This search looks for the biaxial strain in the (110) plane that gives TiVO4 (I-4m2) a density of 3.95 g/cm³, within 0.01 g/cm³. All runs use MACE-MPA-0 in MACE. Calculations can be done for -3, -2, -1 and 0 % and for no other settings.

Starting point: -1 %. Result: 3.91 g/cm³.

Current value: too low. Since stretching a crystal usually lowers its density, the search moves toward -3 %. The run at -3 % gives 3.99 g/cm³.

By a straight line through the last two results, the target lies near -2.0 %. -2 % is the closest setting available. It yields 3.95 g/cm³.

This is within the tolerance. The search ends here.